Of 14 antimony-doped crystals, one is sought whose change in volume per atom comes to 2.705 %, within 0.100 %. Each candidate is calculated in turn with SevenNet-l3i5 in SevenNet 0.13.0.

The distance to the site's neighbours of each candidate is known from earlier calculations and is listed below.

```
candidate  crystal structure                                                             defect  mean distance to neighbours (Å)
Si11Ge5                   Pm                                         Sb-doped, cell of 32 atoms                           2.6061
Si3N4                   P31c                                         Sb-doped, cell of 28 atoms                           2.0012
SiGe5N8                   Pm                                         Sb-doped, cell of 28 atoms                           2.0181
NbO2                  I4_1/a                                         Sb-doped, cell of 24 atoms                           2.2103
CdZnS2                  P3m1                                         Sb-doped, cell of 32 atoms                           2.6636
Mg6Se5S                 C2/m                                         Sb-doped, cell of 48 atoms                           2.8786
Mg4Te3S                 P3m1                                         Sb-doped, cell of 32 atoms                           2.7527
PdSe2                   Pa-3                                         Sb-doped, cell of 24 atoms                           2.6620
Si7Ge9                  P3m1                                         Sb-doped, cell of 48 atoms                           2.6286
Si3Ge3N8                  C2                                         Sb-doped, cell of 28 atoms                           2.0698
BaTiB2O6                 R-3                                         Sb-doped, cell of 40 atoms                           2.0851
Cd3TeS2               Cmc2_1                                         Sb-doped, cell of 36 atoms                           2.8212
GeO2                P4_2/mnm  Sb-doped, −2% biaxial strain in the (001) plane, cell of 24 atoms                           1.9997
Ru3PbO8                 C2/m                                         Sb-doped, cell of 24 atoms                           2.0144
```

Among antimony-doped crystals, a larger distance to the site's neighbours has mostly gone with a smaller change in volume per atom in earlier results, and the search uses this as a guide.

The first candidate is Sb-doped PdSe2, with a change in volume per atom of 1.253 %. The result is too low. A crystal with a smaller distance to the site's neighbours follows, Sb-doped NbO2 at 2.2103 Å, and gives 2.714 %. This is the crystal that was looked for, and the search stops here.